Which of 9 crystals that contain nitrogen has a Young's modulus of 248.96 GPa, within 8.00 GPa? The Young's modulus is calculated with PET-MAD-S 1.6 in UPET 0.3.1, one candidate at a time. Each candidate has a formation energy from earlier calculations. These are listed below.

| candidate | structure | formation energy (eV/atom) |
|---|---|---|
| AlGaAsN | Pmm2 | -0.47 |
| Hf4AlN3 | P6_3/mmc | -1.54 |
| Al3GaPN3 | Cm | -0.98 |
| Hf2NbVN4 | P-6m2 | -1.57 |
| ZrHf2NbN4 | Cmmm | -1.74 |
| ZrHf2N4 | spinel | -1.92 |
| Nb6CN2 | P312 | -0.91 |
| TaNb3As2N2 | Cm | -0.83 |
| SrAgN | P4_2/mmc | -0.34 |

Previous results on crystals that contain nitrogen indicate that the Young's modulus is mostly lower when the formation energy is higher. This trend directs the search.

First, SrAgN is calculated. Result: 97.71 GPa. The value is too low. The candidate Al3GaPN3 has a lower formation energy, -0.98 eV/atom, and its result is 224.59 GPa. The result falls short of the target. Next comes Hf4AlN3, whose formation energy is lower at -1.54 eV/atom. Result: 296.11 GPa. Outcome: no crystal found. Taken together, the results and the search rule put the expected formation energy between -1.54 eV/atom and -0.98 eV/atom. None of the candidates not yet computed falls in this interval. Closest value obtained: 224.59 GPa, for Al3GaPN3.